This search looks for the strain along [11-20] under uniaxial stress at which the volume per atom of Al2SbP (P3m1) comes to 23.69 Å³, within 0.01 Å³. Each run uses PET-OMAD-S+D3(BJ) in UPET. Only the values -1.5, -1, -0.5 and 0 % can be sampled in the calculations.

At 0 %, the first run gives 23.74 Å³. The value so far is too high. We know that stretching a crystal usually gives it more volume. The next run therefore used -1 %. It gave 23.64 Å³.

The last two runs, joined by a straight line, point to about -0.50 %. At -0.5 %, the nearest available setting, the result is 23.69 Å³. This meets the target of 23.69 Å³ within the tolerance. The search ends.